**Ba2TiSnO6 (P4/mmm): strain along [100] under uniaxial stress needed for a chosen density**

Target: a density of 6.806 g/cm³ for Ba2TiSnO6 (P4/mmm), within 0.006 g/cm³, to be reached by adjusting the strain along [100] under uniaxial stress. Runs use PET-OMAD-S+D3(BJ) in UPET. Calculations are available at 0, +1, +2 and +3 % and at no other settings.

A first calculation at 0 % yields 6.846 g/cm³.

Next run: +2 %, chosen because the value is too high and stretching a crystal usually lowers its density. It gives 6.772 g/cm³.

Following a straight line through the last two runs, about +1.1 % should hit the target. At +1 %, the nearest setting available, the result is 6.809 g/cm³.

The search ends with this run, as the result lies within the tolerance.